# Searching crystals of three elements for a target transverse speed of sound

The question is which of 11 crystals of three elements has a transverse speed of sound of 2.2 km/s. A tolerance of 0.1 km/s is allowed. Each candidate is calculated one at a time with PET-OMat-S in UPET.

From earlier calculations we have the following mean nearest-neighbour distances.

```
candidate          mean nearest-neighbour distance (Å)
Ru2TeSe3 (P2_1)                                  2.525
YRhAs (I4_1md)                                   2.636
Si14GeSn (Cm)                                    2.380
MgSc2N (P6_3/mmc)                                2.482
ZrHf3O8 (P2/m)                                   2.098
TiWGe (P-62m)                                    2.609
La3LuS4 (Pm-3m)                                  2.887
Ta8Si7C (Fm-3m)                                  2.429
InAlN2 (R-3m)                                    2.155
NiIrRu (P3m1)                                    2.604
AlNi2Cu2 (R-3m)                                  2.485
```

Earlier results for crystals of three elements show a pattern. Those with a larger mean nearest-neighbour distance mostly have a lower transverse speed of sound. This guides the choice.

1. First candidate: NiIrRu, with a transverse speed of sound of 3.1 km/s.
2. This is too high. So a crystal with a larger mean nearest-neighbour distance comes next. That is La3LuS4, with a mean nearest-neighbour distance of 2.887 Å. It gives 2.2 km/s.

This matches the target of 2.2 km/s. The crystal sought is found after two runs.